**Finding the pressure that gives GeBr4 (P2_1/c) its target minimum direct gap**

The question for GeBr4 (P2_1/c) is at which pressure its minimum direct gap reaches 3.305 eV, within 0.009 eV. We answer it with r2SCAN+D3(BJ) calculations in VASP. Keep in mind that the calculations can only be done at 0, 1, 2 and 3 GPa.

First up is 0 GPa, giving 3.438 eV. Run one was already at the end of the range, and the value was too high. That leaves one direction to go, so the next run used 1 GPa. Result: 3.363 eV. From the last two runs, a linear estimate lands at about 1.8 GPa. The closest setting we can use is 2 GPa. Result: 3.308 eV. That is inside the tolerance, so the search stops here after three runs.